At what share of Se replaced by Te is the lattice parameter b of GaInSe2 (single layer) equal to 6.929 Å, within 0.020 Å? We answer with PET-MAD-S 1.6 runs in UPET 0.3.1. The available settings are limited to 0, 25, 50, 75 and 100 %.

Start at 75 %: the result is 7.141 Å. One run above the target fixes no direction, so a second is made at 100 %, giving 7.270 Å. The last two runs, joined by a straight line, meet the target at about 34 %. At 25 %, the nearest setting, the result is 6.883 Å. The target lies between the results at 25 % and 75 %, so 50 %, between the two, comes next. It gives 6.992 Å. No setting meets the tolerance. The target 6.929 Å lies between the results for the neighbours 25 % and 50 %, but neither is close enough. The nearer is 25 %, with 6.883 Å, and a straight line between the two reaches 6.929 Å at about 36 %.

The following table summarizes every run described above, in order.

```
share replaced (%)  b (Å)
75                  7.141
100                 7.270
25                  6.883
50                  6.992
```